Question: which of 15 crystals of space group Pm-3m has a maximum zone-centre phonon frequency without LO shift of 299.58 cm⁻¹, within 20.00 cm⁻¹? Method: PBEsol in the unnamed code, one candidate per run. The table lists the bulk modulus of each candidate, taken from earlier calculations.

| candidate | bulk modulus (GPa) |
|---|---|
| Zr3HfN4 | 274.3 |
| NbV3C4 | 319.8 |
| HfV3C4 | 291.9 |
| Ca3GaO | 54.8 |
| Sc3InO | 108.1 |
| Sr3ZnO | 38.3 |
| Sc3AgN | 114.6 |
| Al3InSe4 | 68.0 |
| Ca3GeAs | 34.9 |
| Zr3HfCN3 | 266.2 |
| Sr3GaO | 42.2 |
| NbO | 264.2 |
| LaB6 | 180.5 |
| Ca3PbF8 | 82.8 |
| Sc3TiN4 | 234.0 |

Within crystals of space group Pm-3m, the maximum zone-centre phonon frequency without LO shift is mostly higher where the bulk modulus is higher. Earlier results show this trend. It guides which candidate comes next. LaB6 is calculated first. It gives 1286.49 cm⁻¹. This is too high. A crystal with a lower bulk modulus is next: Ca3GeAs, with 34.9 GPa. It gives 316.39 cm⁻¹. This crystal is the match. The search took two runs.